**Tuning YCuO2 (R-3m) to a target band gap by way of the share of Y replaced by Bi**

For YCuO2 (R-3m), the share of Y replaced by Bi is varied until the band gap is 2.86 eV within 0.10 eV. Each run is an HSE06 calculation in VASP. Runs are possible only at 0, 33.3, 66.7 and 100 %.

First run at 0 % gives 3.98 eV. Result too high at the extreme setting used first. Only one side is left to try, starting with 66.7 %: 2.86 eV. This is within the tolerance, so the search ends.